Question: which of 11 indium-doped crystals that contain germanium has a change in volume per atom of 2.03 %, within 0.10 %? We calculate the change in volume per atom with PET-OMat-S in UPET, one candidate at a time. Known distances to the site's neighbours of the candidates, from earlier calculations:

```
candidate  crystal structure                      defect  mean distance to neighbours (Å)
MgGePb2N4                I-4  In-doped, cell of 32 atoms                           2.1821
ZnGeO3                   R3c  In-doped, cell of 40 atoms                           2.1440
Si6Ge5C                 Pmm2  In-doped, cell of 24 atoms                           2.5412
SiGeSnN4                  Cm  In-doped, cell of 28 atoms                           2.1829
Si3Ge4                  Imm2  In-doped, cell of 28 atoms                           2.6076
Hf2GeO6                 C222  In-doped, cell of 36 atoms                           2.0423
Si7Ge                    R3m  In-doped, cell of 32 atoms                           2.5528
Ge2SiN4                   Cc  In-doped, cell of 28 atoms                           2.0759
Si3Ge                  P-6m2  In-doped, cell of 32 atoms                           2.5469
SiGeO4                   I-4  In-doped, cell of 30 atoms                           2.0478
GeO2                P4_2/mnm  In-doped, cell of 24 atoms                           2.1034
```

Earlier results on indium-doped crystals that contain germanium link the two properties. Where the distance to the site's neighbours is larger, the change in volume per atom is mostly smaller, and this guides which candidate to try.

Starting with In-doped Si7Ge, we get a change in volume per atom of 1.89 %. Since that is too low, we pick a crystal with a smaller distance to the site's neighbours, namely In-doped Si6Ge5C at 2.5412 Å. It gives 3.08 %. The result is above the target, so we move to a larger distance to the site's neighbours. In-doped Si3Ge has 2.5469 Å and gives 2.07 %. That fits, so the search stops with this crystal after three runs.